This search concerns Si2GeO6 (C222). We want its volume per atom to come to 14.782 Å³, within 0.010 Å³, by choosing the strain along [100] under uniaxial stress. Each setting is calculated with rigid-ion Morse in LAMMPS. Only a fixed set of settings is available. These are -2, -1, 0, +1 and +2 %.

At 0 %, the first run gives 14.889 Å³.

The last result was too high. The next step follows from the fact that stretching a crystal usually gives it more volume. We therefore try -1 %. The run gives 14.838 Å³.

Draw a straight line through the last two results. It meets the target near -2.1 %. The closest setting we can use is -2 %, which gives 14.785 Å³.

This value is close enough to the target. No further runs are needed.